### Which biaxial strain in the (001) plane gives Al4CoCu2Ir (P4mm) the wanted strain normal to the plane

We search for the biaxial strain in the (001) plane that brings the strain normal to the plane of Al4CoCu2Ir (P4mm) to 2.496 %, allowing 0.400 %, using PET-OMat-S in UPET. Calculations can be done at -2.4, -1.2, +1.2 and +2.4 % only, which sets the resolution of the answer.

The first run, at +2.4 %, gives -2.489 %. Setting -1.2 % is tried next and gives 1.655 %. The choice follows from the last result being too low, since a crystal that is stretched in a plane usually gets thinner across it. Drawing a straight line through the last two points gives about -1.9 %. The nearest setting we can use, -2.4 %, yields 3.755 %. No setting meets the tolerance. The target of 2.496 % lies between the results for -2.4 % and -1.2 %, which are neighbouring settings, but neither is close enough. The nearer one is -1.2 %, with 1.655 %. A straight line between the two results reaches the target at about -1.7 %.